The aim is the thickness of a film with (010) faces at which SiGeO4 (P2_1/c) has a band gap of 2.79 eV, within 0.02 eV. Runs with PBE in VASP are used to find it. Runs are available only at 4.4, 6.6, 8.7 and 10.9 Å.

Starting at 4.4 Å gives a value of 3.06 eV. With the extreme setting, the first result was too high. The search therefore continued on the one remaining side with 6.6 Å, which gave 2.87 eV.

Since the target was not yet reached, the search goes further to 10.9 Å, which gives 2.74 eV. A setting between 6.6 Å and 10.9 Å, 8.7 Å, is tried next because the target lies there. It gives 2.79 eV. The target of 2.79 eV is met within the tolerance, and the search is complete.